Target Grüneisen parameter within a set of crystals of the NiAs type

Using PBEsol in VASP, we calculate the Grüneisen parameter of 10 crystals of the NiAs type one by one until one reaches 1.744 within 0.020. For each candidate, the shear modulus from earlier calculations is listed below.

```
candidate,shear modulus (GPa)
TiAs,69
InAs,24
CdSe,13
CoTe,59
TiO,177
PtSn,48
AuSn,23
AlAg,31
PtSb,36
MoP,156
```

The choice is guided by earlier results for crystals of the NiAs type: there, a higher shear modulus mostly means a smaller Grüneisen parameter.

The first candidate is AlAg, with a Grüneisen parameter of 2.317. Above target. The next candidate, MoP, has a higher shear modulus of 156 GPa and gives 1.745. This crystal fits the target within tolerance, so the search stops here.